Our aim is to find the pressure at which CaGa5 (F-43m) has a density of 5.26 g/cm³, within 0.01 g/cm³. To this end we carry out a series of PBE calculations in VASP. The only settings at which we can run the calculation are 0, 0.5, 1 and 2 GPa.

The search opens with a run at 0 GPa, which gives 5.20 g/cm³.

So far the result is too low. Physics tells us that pressure raises the density, and following that hint we move to 0.5 GPa, where the value comes out at 5.26 g/cm³. This meets the target of 5.26 g/cm³ within the tolerance, which brings the search to an end.